# Searching crystals of space group Cmcm for a target band gap

Which of these 14 crystals of space group Cmcm has a band gap of 4.34 eV, to within 0.20 eV? We find out by calculating candidates one after another with r2SCAN+rVV10 in the unnamed plane-wave code. The formation energy for each candidate is already known from earlier calculations:

```
candidate  formation energy (eV/atom)
SrPtS2O                       -1.2299
MgCo2O4                       -1.7728
SrNiS2O                       -1.3657
Y2TlCuS4                      -1.7646
ZnS                           -0.6513
ZrAg                           0.0082
SrPdS2O                       -1.2079
ScZnAu                        -0.6706
ScZnPt                        -1.0092
LiTaO3                        -2.7526
Pb3SeO6                       -1.1281
MgSiO3                        -2.8958
BaNiO2                        -2.1187
SnS                           -0.5578
```

Earlier results for crystals of space group Cmcm show that a higher formation energy mostly goes with a smaller band gap. We use that to guide the choice.

Starting with ZrAg, we get a band gap of 0.00 eV. Too low. Next is BaNiO2, whose formation energy is lower at -2.1187 eV/atom, and it gives 0.80 eV. Since the value is too low, we try MgSiO3, which has a lower formation energy of -2.8958 eV/atom. Result: 6.07 eV. From the last two runs, a linear estimate suggests a formation energy near -2.6407 eV/atom. LiTaO3 is closest among the rest at -2.7526 eV/atom, and it comes out at 4.26 eV. That matches the target of 4.34 eV, and the search ends with this crystal.